Finding the biaxial strain in the (0001) plane that gives BN (P-6m2) a set in-plane stress

The aim is to find the biaxial strain in the (0001) plane that gives BN (P-6m2) an in-plane stress of 14.93 GPa, to within 2.00 GPa. We run calculations with GFN1-xTB in tblite 0.8.0 to find it. Only the following settings are possible for the runs: -1.6, -0.8, +0.8 and +1.6 %.

The first run is at -1.6 %. It gives -18.75 GPa. The result was too low, so the setting had to change. From physics, more stretching needs more tensile stress. This points to +0.8 %, which gave 8.25 GPa.

We draw a straight line through the last two results. It meets the target at about +1.39 %. So we run at +1.6 %, the closest available setting, and get 15.83 GPa. This is within the tolerance, and the search is finished.